Goal: a minimum direct gap of 3.201 eV for Mg3ZnO4 (Pm-3m), within 0.004 eV, by varying the strain along [111] under uniaxial stress. All runs use PBE in SIESTA 5.4.2. Each run must use one of the following settings: -4.5, -3, -1.5 and 0 %.

Run 1 at 0 %: 3.219 eV. The value from the first run, made at an end of the range, is too high. The settings left all lie on one side. The next run uses -1.5 % and yields 3.202 eV. The tolerance is met, which completes the search after two runs.